# Selecting a crystal from crystals of four elements by its elastic constant C11

This section asks which of 9 crystals of four elements reaches an elastic constant C11 of 305.6 GPa, to within 10.0 GPa. Candidates are calculated one by one with MACE-MPA-0+D3(BJ) in MACE. The table below lists the volume per atom for each candidate. The values come from earlier calculations.

| candidate | structure | volume per atom (Å³) |
|---|---|---|
| Cs2TaNbO6 | P4/mmm | 14.2 |
| Al4GaInN6 | P3m1 | 11.4 |
| Sc2GaInO6 | R3 | 11.5 |
| SrMnSeO6 | P312 | 12.8 |
| Cd2SiGeN4 | I-4 | 12.5 |
| BiSbI3Cl3 | P3 | 37.5 |
| Al3GaIn2N6 | P31m | 12.2 |
| HfZn2SnO6 | R3 | 11.6 |
| Rb2LiFeF6 | P-3m1 | 16.4 |

Among crystals of four elements, a larger volume per atom mostly goes with a lower elastic constant C11, as earlier results show. The search uses this to choose the next candidate.

The first candidate, Cd2SiGeN4, gives 240.0 GPa. Being below the target, this calls for a candidate with a smaller volume per atom. Sc2GaInO6, at 11.5 Å³, gives 291.7 GPa. A result that is too low calls for a smaller volume per atom. The candidate Al4GaInN6 has 11.4 Å³. It yields 310.2 GPa. With this result, the target of 305.6 GPa is met within the tolerance. The crystal sought has thus been found.